Which of 11 crystals of three elements has a formation energy of −0.5211 eV/atom, within 0.0800 eV/atom? We calculate the formation energy for one candidate at a time, with LDA in SIESTA 5.4.2.

Past calculations have worked out the mean nearest-neighbour distance for each of these crystals. The table below collects them.

| candidate | structure | mean nearest-neighbour distance (Å) |
|---|---|---|
| Zn3CuSn2 | Pmm2 | 2.5589 |
| ZrNbN2 | C2/m | 2.2073 |
| CaZn3Cu2 | Cmmm | 2.5597 |
| GaInSe2 | R3m | 2.5505 |
| Si3GeO8 | P3m1 | 1.6134 |
| Sb2TeSe2 | R-3m | 2.8850 |
| PdIrSi2 | P2_1/m | 2.4010 |
| Al2CoIr | Heusler | 2.5069 |
| Ga2Ge3Te6 | R3m | 2.7950 |
| Al2GeTe4 | R-3m | 2.7460 |
| Hf3NiSi4 | Pm | 2.4527 |

The choice follows a trend seen in earlier results for crystals of three elements. In these crystals, the formation energy mostly rises with the mean nearest-neighbour distance. A larger mean nearest-neighbour distance usually means a higher formation energy.

The first candidate is PdIrSi2. Its formation energy comes out at −0.7149 eV/atom.

To bring the value up, we need a larger mean nearest-neighbour distance. Hf3NiSi4 has 2.4527 Å and gives −0.6500 eV/atom.

The result is below the target. We turn to a crystal with a larger mean nearest-neighbour distance: GaInSe2, at 2.5505 Å. Its result is −0.5137 eV/atom.

The search ends with GaInSe2. Its value of −0.5137 eV/atom matches the target of −0.5211 eV/atom.